## Selecting a crystal from crystals that contain caesium by its density

We search 12 crystals that contain caesium for a crystal with a density of 4.842 g/cm³, accepting deviations up to 0.070 g/cm³. Each candidate is calculated separately with PET-OMat-S in UPET. The candidates are listed below together with their mean atomic mass, which is known beforehand.

```json
[
  {"candidate": "CsRb2Ga9", "structure": "I-4m2", "mean atomic mass (u)": 77.61},
  {"candidate": "CsCuCl3", "structure": "P6_3/mmc", "mean atomic mass (u)": 60.56},
  {"candidate": "Cs2LiSbI6", "structure": "Amm2", "mean atomic mass (u)": 115.59},
  {"candidate": "CsKAgSbCl6", "structure": "F-43m", "mean atomic mass (u)": 61.43},
  {"candidate": "Cs2SnPbCl6", "structure": "P4/mmm", "mean atomic mass (u)": 80.44},
  {"candidate": "CsLiZnF4", "structure": "P4/mmm", "mean atomic mass (u)": 40.17},
  {"candidate": "Cs2BaSi4", "structure": "Ima2", "mean atomic mass (u)": 73.64},
  {"candidate": "CsCd4P3", "structure": "P4/mmm", "mean atomic mass (u)": 84.43},
  {"candidate": "Cs2InBiBr6", "structure": "Fm-3m", "mean atomic mass (u)": 106.90},
  {"candidate": "CsRbPb2Cl6", "structure": "P4/mmm", "mean atomic mass (u)": 84.55},
  {"candidate": "Cs4Au7Sn2", "structure": "R-3m", "mean atomic mass (u)": 165.22},
  {"candidate": "CsSnI2Cl", "structure": "P4/mmm", "mean atomic mass (u)": 108.17}
]
```

The choice of candidate follows a trend seen in earlier results for crystals that contain caesium: where the mean atomic mass is higher, the density is mostly higher as well.

The calculation for CsCd4P3, the first candidate, yields 5.183 g/cm³.

The result is above the target, so we continue with CsRb2Ga9, a candidate with a lower mean atomic mass (77.61 u), and obtain 4.882 g/cm³.

Since the value falls inside the tolerance, the search ends here with this crystal as the one sought.